For Ba4P2ClF (C2/m), the question is which biaxial strain in the (010) plane yields a density of 4.14 g/cm³, within 0.01 g/cm³. The answer is sought through PET-MAD-S 1.6 calculations performed with UPET 0.3.1. Calculations are available only at the following settings: -0.5, 0, +0.5 and +1 %.

The search begins at 0 %, which gives 4.21 g/cm³.
At this stage the result is too high. It is known that stretching a crystal usually lowers its density. The search therefore moves to +1 %, where the value is 4.15 g/cm³.
The value is sufficiently close to the target of 4.14 g/cm³, and the search is complete after two runs.